Matching a target band gap within a set of crystals that contain gallium

This section searches 12 crystals that contain gallium for a band gap of 1.742 eV within 0.080 eV. Each candidate is calculated in turn with r2SCAN in the unnamed plane-wave code. Each candidate comes with a known mean atomic mass, collected in the table below.

| candidate | structure | mean atomic mass (u) |
|---|---|---|
| Ga2SnPbAs2P2 | Cm | 84.64 |
| Ga7InAs8 | Pm | 75.14 |
| AlGaInSb2P | C222_1 | 81.00 |
| Ti2Ga3 | P4/m | 60.98 |
| TaNbGa2O8 | Cm | 45.11 |
| AlGa5P6 | C222 | 46.79 |
| GaPt | P2_13 | 132.40 |
| Ga2CoO4 | spinel | 37.48 |
| Al5Ga6InSb9As3 | Cm | 82.86 |
| Al2Ga4As3P3 | C2 | 54.21 |
| Ca2GaSbO6 | P4/mmm | 36.76 |
| GaWB | Cmcm | 88.12 |

Earlier results for crystals that contain gallium show that those with a higher mean atomic mass mostly have a smaller band gap. This guides the choice of candidates. For the first candidate, GaPt, the calculation yields 0.000 eV. The result is too low. A lower mean atomic mass points to GaWB, with 88.12 u, and the calculation gives 0.000 eV. Since the result is too low, the next candidate has a lower mean atomic mass. We choose AlGa5P6 (46.79 u) and obtain 1.879 eV. A linear estimate from the last two results places the target near a mean atomic mass of 49.80 u. The nearest remaining candidate is Al2Ga4As3P3 (54.21 u), which yields 1.735 eV. Al2Ga4As3P3 meets the target with 1.735 eV, after four runs.